For ZrTi3N4 (C2/m), the volume per atom should reach 10.31 Å³, within 0.01 Å³. The strain along [001] under uniaxial stress needed is found with PET-MAD-S 1.6 in UPET. The choice is limited to -1.5, -0.75, 0, +0.75 and +1.5 %, since runs are possible only there.

The first run, at 0 %, gives 10.24 Å³. The value so far is too low. Since stretching a crystal usually gives it more volume, the next setting is +1.5 %, which gives 10.31 Å³. The result is within the tolerance, and no further run is needed.